Goal: among 13 crystals of space group Cm that contain germanium, find one whose minimum direct gap is 0.660 eV, allowing 0.090 eV either way. We run LDA in CP2K for one candidate at a time.

We start from the volume per atom of the candidates, which earlier calculations have already provided.

```json
[
  {"candidate": "Ga2SiGeO7", "volume per atom (Å³)": 10.5},
  {"candidate": "In2SiGeO7", "volume per atom (Å³)": 12.1},
  {"candidate": "Mg2GeSnO4", "volume per atom (Å³)": 12.1},
  {"candidate": "Ge2Sb4Te7Se", "volume per atom (Å³)": 29.0},
  {"candidate": "Zn7GeO8", "volume per atom (Å³)": 10.2},
  {"candidate": "SiGe3", "volume per atom (Å³)": 21.2},
  {"candidate": "Si13Ge", "volume per atom (Å³)": 19.7},
  {"candidate": "Si3Ge5", "volume per atom (Å³)": 20.9},
  {"candidate": "Si5Ge7", "volume per atom (Å³)": 20.8},
  {"candidate": "Ge5Te2Se2S", "volume per atom (Å³)": 22.8},
  {"candidate": "Si2GeSn3N8", "volume per atom (Å³)": 10.7},
  {"candidate": "SiGeSn", "volume per atom (Å³)": 24.3},
  {"candidate": "SiGe7", "volume per atom (Å³)": 21.5}
]
```

The choice is guided by a trend seen in earlier results for crystals of space group Cm that contain germanium: the ones with a larger volume per atom mostly have a smaller minimum direct gap. Starting with Ge5Te2Se2S, we get 0.337 eV. That is too low. The next candidate, Si5Ge7, has a smaller volume per atom (20.8 Å³) and gives 0.252 eV. Si5Ge7 does not follow the rule of thumb: its result moved away from the target. So the volume per atom is not everything, and we continue. Since that falls short, we go for a smaller volume per atom. Si13Ge, with a volume per atom of 19.7 Å³, gives 0.707 eV. This is close enough to the target of 0.660 eV, so the search ends with this crystal after three runs.